### Tuning Bi3SbTe6 (single layer) to a chosen band gap by varying the biaxial strain in its plane

Using SIESTA with PBE, we search for the biaxial strain in its plane at which Bi3SbTe6 (single layer) has a band gap of 0.681 eV, to within 0.020 eV. The geometries used here come from an earlier relaxation with PBEsol. Runs can be done at -2.4, -1.2, 0, +1.2 and +2.4 %, but not at any setting in between or beyond.

At 0 %, the first result is 0.936 eV.

That is too high, and one run does not show which way to go, so a second run is made at +2.4 %. It gives 0.695 eV. That falls close enough to 0.681 eV, and the search is done.